We want the mean nearest-neighbour distance of Si3Ge2SnC2 (Cm) at 2.0717 Å, within 0.0006 Å, and need the biaxial strain in the (001) plane that gets us there. Method: PBE, program: GPAW 26.7.0. The available settings are limited to -1, -0.5, 0, +0.5 and +1 %, and the answer must be sought among these.

Starting point 0 %, result 2.0745 Å. The value so far is too high. Since stretching a crystal usually moves its atoms apart, the next run uses -1 %, which gives 2.0675 Å.

The linear estimate says about -0.40 %. We ran the nearest available setting, -0.5 %, and got 2.0713 Å. That matches 2.0717 Å within the tolerance. Search finished.